Goal: among 16 films that contain gallium, one with an electron affinity of 4.308 eV, within 0.070 eV. I run PBE0@PBE in GPAW 26.7.0 on the candidates one after the other. I used structures relaxed beforehand with PBEsol. The band gap for every candidate is known from previous runs. Here they are:

| candidate | crystal structure | film | band gap (eV) |
|---|---|---|---|
| Ga3As2P(11-20) | P3m1 | 7.9 Å | 2.4 |
| AlGaSbAs(11-20) | R3m | 8.3 Å | 2.0 |
| Ga2AsP(11-20) | P3m1 | 7.8 Å | 2.9 |
| GaIn3N4(10-10) | – | 12 Å, Ga at the surface | 1.5 |
| Al2GaBSb2As2(010) | Cm | 10.0 Å | 1.9 |
| Al2GaN3(110) | – | 9 Å, Ga at the surface | 2.2 |
| Al2GaAs3(11-20) | P3m1 | 4.0 Å | 3.2 |
| Ga2Se3(010) | Cc | 17.5 Å | 2.9 |
| GaInO3(0001) | R-3 | 14.1 Å | 4.1 |
| Ga5InAs6(010) | Cm | 6.1 Å | 1.4 |
| GaAlAs2(010) | Pmc2_1 | 20.8 Å | 2.5 |
| AlGaSbP(11-20) | R3m | 8.2 Å | 2.1 |
| Ga3AsP2(010) | Cm | 17.5 Å | 2.3 |
| Ga2InN3(10-10) | – | 8 Å, In at the surface | 1.9 |
| AlGa2Sb3(010) | Imm2 | 19.5 Å | 1.7 |
| GaIn2N3(110) | – | 11 Å, Ga at the surface | 1.5 |

Earlier results for films that contain gallium show that those with a larger band gap mostly have a smaller electron affinity. I use this to choose the next candidate.

Candidate 1 is AlGaSbP(11-20). Result: 3.578 eV. That is too low, so next is a crystal with a smaller band gap: Ga5InAs6(010), at 1.4 eV. It gives 4.289 eV. Close enough to 4.308 eV. This is the one.